This section finds the biaxial strain in the (001) plane that gives WMo (Cmmm) a volume per atom of 14.909 Å³. The tolerance is 0.050 Å³. PBEsol calculations in VASP 6.6.1 are used. The choice of setting is limited to -4.5, -3, -1.5 and 0 %.

The search begins at 0 %, which gives 15.546 Å³. So far the value is too high. We know that stretching a crystal usually gives it more volume. The search therefore moves to -3 % and obtains 15.007 Å³. The last step went the right way but not far enough. The next run is at -4.5 %. It gives 14.760 Å³. The results for -4.5 % and -3 % lie on either side of 14.909 Å³. The two settings are neighbours, and both results miss the tolerance. -3 % is the closest, with 15.007 Å³. A straight line between the results reaches the target at roughly -3.6 %.